Finding a crystal with a chosen ionisation energy among films with (100) faces

Which of 12 films with (100) faces had an ionisation energy of 6.97 eV, within 0.10 eV? To find out, we calculated the ionisation energy of one candidate at a time, using PBE in VASP 6.6.1. Before these calculations, the crystal structures had been relaxed with PBEsol.

The following table shows the band gap for each candidate, taken from earlier calculations.

```
candidate      crystal structure    film  band gap (eV)
GeSnO4(100)              P-42_1m   9.2 Å           1.68
MgZn4S5(100)                 I-4  17.1 Å           1.68
MgGeO3(100)                 C2/m   6.2 Å           3.55
LiBeAs(100)               P4/nmm   3.7 Å           1.41
GaIn2As3(100)              I-4m2   6.3 Å           0.26
ZrO2(100)               P4_2/nmc   7.2 Å           3.48
BaBiBrO2(100)               I4mm   8.1 Å           2.12
NbAlO4(100)                 C2/m  17.4 Å           3.21
Si3GeC2(100)                Imm2   9.4 Å           0.56
HgSO4(100)                Pmn2_1   6.6 Å           1.86
LaYV2O8(100)               I-4m2  10.9 Å           2.77
Si2GeC(100)               Pmn2_1  10.1 Å           0.30
```

Among films with (100) faces, a larger band gap had mostly gone together with a higher ionisation energy in earlier results. This pattern helped us decide which candidate to try.

The first candidate was MgZn4S5(100), and its ionisation energy came out as 6.01 eV.

The result was below the target. We therefore picked LaYV2O8(100), with a larger band gap of 2.77 eV, and got 7.04 eV.

The value lay within the tolerance, so this crystal was the one, and the search was complete after two runs.